Target: an elastic constant C44 of 62.16 GPa, with a tolerance of 4.00 GPa. Candidates: 13 crystals that contain yttrium. Each is calculated in turn with r2SCAN in VASP 6.6.1.

The candidates and their volume per atom, as found in earlier calculations, are these:

```
candidate   structure  volume per atom (Å³)
Ba2YBiO6        Fm-3m                 15.96
YAg         CsCl type                 23.82
YNi3       Cu3Au type                 14.02
LaY3Se4         Pm-3m                 25.09
YSc2InN4         R-3m                 12.55
Y2CdSe4        spinel                 28.85
Y3TlC           Pm-3m                 23.67
YB6             Pm-3m                  9.78
YBr3        ReO3 type                 43.03
YScAlN3          P3m1                 11.42
YSb         rock salt                 29.96
Y3InP4          Pm-3m                 22.72
YBiO3           P-3m1                 14.49
```

Among crystals that contain yttrium, a larger volume per atom has mostly gone with a lower elastic constant C44 in earlier results, and this guides which candidate we try.

First up is YSb, which gives 28.05 GPa.

Because the result is too low, Y3InP4 is calculated next. Its volume per atom of 22.72 Å³ is smaller, and it yields 42.65 GPa.

Following a straight line through the last two points, we look for a volume per atom near 13.05 Å³. That leads to YSc2InN4 (12.55 Å³), with a result of 108.54 GPa.

Drawing a straight line through the two latest results gives a volume per atom of about 19.71 Å³. We take Ba2YBiO6, at 15.96 Å³ the closest of those left, and get 64.74 GPa.

The value is within the tolerance, so the search ends with this crystal after four runs.